We look for a band gap of 4.61 eV, within 0.20 eV, among 9 crystals that contain germanium. Each candidate is calculated separately. The method is RPBE, the program SIESTA. The atomic positions and cells had been relaxed with PBE before these runs.

Each candidate's mean atomic mass is known in advance. It is listed below.

| candidate | mean atomic mass (u) |
|---|---|
| Si2GeO6 (C2) | 24.98 |
| LiGeBO4 (I-4) | 22.05 |
| Ge2Pb (P-6m2) | 117.49 |
| Co3PtSi3Ge (R3) | 66.10 |
| NiPdGe (P4/nmm) | 79.25 |
| ScNbGe2O6 (Amm2) | 37.91 |
| Si3Ge (Cm) | 39.22 |
| Si7Ge3 (Cm) | 41.45 |
| Cu2GeO4 (I4_1/amd) | 37.67 |

We choose the next candidate with a rule from earlier results. For crystals that contain germanium, the band gap is mostly smaller when the mean atomic mass is higher.

First we calculate Cu2GeO4. Its band gap is 0.00 eV. Too low. We need a lower mean atomic mass, so we take LiGeBO4 (22.05 u). It gives 4.62 eV. We have found a match. LiGeBO4 gives 4.62 eV.